The task here is to find, among 10 crystals that contain phosphorus, a crystal whose volume per atom is 25.92 Å³ within 0.60 Å³. Each candidate is calculated in turn with PET-MAD-S 1.6 in UPET 0.3.1.

The mean atomic mass of each candidate is already known and is listed in the table below.

\begin{tabular}{lr}
\hline
candidate & mean atomic mass (u) \\
\hline
Y4P2Se3 (P-6m2) & 72.72 \\
InB2P3 (R3) & 38.23 \\
Al3GaIn2P6 (Cm) & 47.18 \\
ZnSn5BiAsP2 (Amm2) & 100.48 \\
AlB3P4 (P-43m) & 22.91 \\
Ga3InAsP3 (Amm2) & 61.48 \\
K2Mg2SbP (P4mm) & 46.59 \\
Al4SbAs2P (Cm) & 51.31 \\
Nb2Mo2P3C (P3m1) & 60.33 \\
K2Cd2SbP (P3m1) & 75.96 \\
\hline
\end{tabular}

Among crystals that contain phosphorus, a higher mean atomic mass mostly goes with a larger volume per atom, as earlier results show. This tells us which candidates to try first.

1. We begin with AlB3P4, whose volume per atom comes out at 13.76 Å³.
2. We are below the target, so a crystal with a higher mean atomic mass comes next. For Ga3InAsP3, with 61.48 u, the value is 22.22 Å³.
3. If the value changed linearly with the mean atomic mass, the target would lie at about 78.35 u. Of the candidates still open, K2Cd2SbP (75.96 u) is the closest, and it gives 34.80 Å³.
4. We are above the target, so a crystal with a lower mean atomic mass comes next. For Y4P2Se3, with 72.72 u, the value is 27.26 Å³.

At this point the search has come up empty. Read through the rule that steered the search, the results so far suggest that the crystal we want should have a mean atomic mass between 61.48 u and 72.72 u. None of the candidates we have not yet tried has a value in that window. Of all the crystals computed, Y4P2Se3 came closest, at 27.26 Å³.